Crystals of space group P6/mmm: locating a crystal with a chosen density

We search 11 crystals of space group P6/mmm for a density of 5.1 g/cm³. The tolerance is 0.4 g/cm³. Candidates are calculated one after the other with PBE in SIESTA 5.4.2.

For each candidate, the known mean atomic mass is given below.

| candidate | mean atomic mass (u) |
|---|---|
| CaPd5 | 95 |
| ScP2 | 36 |
| LaAl3Ag2 | 73 |
| WSi2 | 80 |
| LuRu3B2 | 83 |
| CaZn9Co2 | 62 |
| YZn5 | 69 |
| YB2 | 37 |
| Ni6MoSi6 | 47 |
| LaIr3B2 | 123 |
| LuIr3B2 | 129 |

In earlier results for crystals of space group P6/mmm, a higher density mostly comes with a higher mean atomic mass. Candidates are chosen with this in mind.

The first candidate is CaPd5. Its density comes out at 8.6 g/cm³. This is too high, so a crystal with a lower mean atomic mass is next: YZn5, with 69 u. It gives 6.8 g/cm³. A linear estimate from the last two results points to a mean atomic mass near 44 u. The closest remaining candidate is Ni6MoSi6 (47 u). Its result is 6.6 g/cm³. Since the value is too high, we try ScP2. Its mean atomic mass of 36 u is lower. The result is 3.5 g/cm³. The last two results suggest, by a linear estimate, a mean atomic mass of about 42 u. YB2 is closest among those left, at 37 u. It yields 5.1 g/cm³. This crystal matches the target of 5.1 g/cm³. No further candidates are needed.